We look for a crystal among 10 crystals of two elements whose density is 17.9 g/cm³, to within 0.4 g/cm³. Each candidate is calculated in turn with LDA, using VASP 6.6.1. The following table lists the candidates together with their known mean atomic mass.

```
candidate   structure  mean atomic mass (u)
CdAu        CsCl type                 154.7
MnO2           rutile                  29.0
NaHg2          P6/mmm                 141.4
Hg3Pt      Cu3Au type                 199.2
CuSn        NiAs type                  91.1
BeS         rock salt                  20.5
CsI         CsCl type                 129.9
PdSb        NiAs type                 114.1
InTe           I4/mcm                 121.2
CuI              Cmcm                  95.2
```

For crystals of two elements, previous results indicate that the density is mostly higher where the mean atomic mass is higher. This trend is used to choose candidates.

1. The search begins with CuI. Its calculated density is 6.4 g/cm³.
2. This is too low, so a crystal with a higher mean atomic mass is next: Hg3Pt, whose mean atomic mass is 199.2 u. It gives 18.0 g/cm³.

The search is complete after two runs, with this crystal as the result.